Search among crystals that contain tin for a crystal with a set mean nearest-neighbour distance

Among 11 crystals that contain tin, a crystal with a mean nearest-neighbour distance of 2.7746 Å, within 0.0200 Å, is sought. Candidates are calculated one after the other with rVV10 in the unnamed code.

Each candidate is listed below with its mean atomic mass, which was known beforehand.

```
candidate          mean atomic mass (u)
Sn4TeS7 (P3m1)                     68.9
Zn3Sn5O8 (P4mm)                    57.4
SnSe2 (CdI2 type)                  92.2
VSnS4 (P-3m1)                      49.6
Sn3Te4 (R-3m)                     123.8
ZrSn3Se8 (P2/m)                    89.9
SnS2 (P6_3mc)                      60.9
SnSe2 (I4/mcm)                     92.2
Hf2Sn2SeS7 (P3m1)                  74.8
GeSnS3 (P2_1/c)                    57.5
ZrSnTe4 (P2/m)                    120.1
```

The selection is guided by a trend seen in earlier results for crystals that contain tin: where the mean atomic mass is higher, the mean nearest-neighbour distance is mostly larger as well.

A first calculation was made for Sn4TeS7, giving 2.6591 Å. The value is too low. The search moves to a higher mean atomic mass. For Hf2Sn2SeS7, with 74.8 u, the result is 2.6092 Å. The result for Hf2Sn2SeS7 moved away from the target, against the rule of thumb, so the mean atomic mass is evidently not all that counts. The search was continued. To bring the result up, a candidate with a higher mean atomic mass is needed. The next calculation is for SnSe2 (CdI2 type), with a mean atomic mass of 92.2 u, and gives 2.7847 Å. The target of 2.7746 Å is met by this crystal, so the search is ended here.